### Share of Ge replaced by C needed for a chosen volume per atom in Si4Ge5Sn (Cm)

Which share of Ge replaced by C brings the volume per atom of Si4Ge5Sn (Cm) to 13.24 Å³? We accept results within 0.60 Å³. Each run is done with CP2K 2026.2 at the optB88-vdW level. The list of possible settings is fixed: 0, 20, 60, 80 and 100 %. Runs at other settings are not possible.

The first run, at 0 %, gives 23.63 Å³. Run one sat at the edge of the available settings. The value it gave was too high. So the search can only move one way from here. Next up is 20 %, which gives 20.55 Å³. From a linear estimate, the target lies at about 67 %. We pick 60 %, the nearest available setting, and get 15.68 Å³. A straight line through the last two points hits the target near 80 %. Running at 80 %, the closest setting, gives 13.38 Å³. The result falls within the tolerance. The search is done, with four runs in total.